# Search over biaxial strain in the (010) plane for a chosen band gap of ZnSiO3 (Imm2)

For ZnSiO3 (Imm2), the biaxial strain in the (010) plane is sought at which the band gap comes to 2.57 eV (within 0.01 eV). Calculations with PBEsol in GPAW were used for this. It should be kept in mind that calculations are possible at -2, -1, 0, +1 and +2 % and at no other settings.

Starting at 0 %, the result is 2.51 eV. Because the value lies below the target and the direction is unknown after one run, a run at −1 % followed. It gives 2.57 eV. That lies within the tolerance, and no further runs were needed.